Finding the share of Hf replaced by Zr at which HfB2 (P6/mmm) reaches the wanted density

The task was to find, by calculation with PBE in ABINIT, the share of Hf replaced by Zr at which HfB2 (P6/mmm) has a density of 5.89 g/cm³ within 0.30 g/cm³. I should say that runs are possible at 0, 33.3, 66.7 and 100 % and at nothing in between.

The first run was at 66.7 %, with a result of 7.71 g/cm³.

This is above the target, but a single run doesn't show which way to move. A second run at 100 % gave 6.07 g/cm³.

That meets the target within the tolerance, so there was no need to go further. In all, the search used two runs.